Question: which of 13 crystals of space group P-3m1 has a maximum zone-centre phonon frequency without LO shift of 927.4 cm⁻¹, within 70.0 cm⁻¹? The maximum zone-centre phonon frequency without LO shift is calculated with rev-vdW-DF2 in VASP, one candidate at a time. The mean atomic mass of each candidate is already known:

```
candidate,mean atomic mass (u)
BeS,21
CoH2O2,19
MgIn2H8,24
WTeSe,130
Zr2HfS6,61
CdZnS2,60
SiH,15
BeTe,68
B2PN,17
Mg2In2Te2S3,70
Pb2Bi2Se5,136
Al2CdSnO6,38
Mg2Sc2Te2S3,54
```

For crystals of space group P-3m1, earlier results indicate that the maximum zone-centre phonon frequency without LO shift is mostly lower where the mean atomic mass is higher. The search uses this to decide which candidate to try.

1. First candidate: SiH, with 2120.7 cm⁻¹.
2. Above the target. A higher mean atomic mass is needed, so Zr2HfS6 comes next, with 61 u. Its result is 345.3 cm⁻¹.
3. Below the target. A lower mean atomic mass is needed, so Al2CdSnO6 comes next, with 38 u. Its result is 845.0 cm⁻¹.
4. A linear estimate from the last two results gives a mean atomic mass of about 34 u. The nearest candidate left is MgIn2H8 (24 u). Result: 1871.8 cm⁻¹.

No match found. Going by the results so far and the search rule, the wanted crystal should have a mean atomic mass from 24 u to 38 u. No untried candidate has a mean atomic mass in this range. The closest result was 845.0 cm⁻¹, for Al2CdSnO6.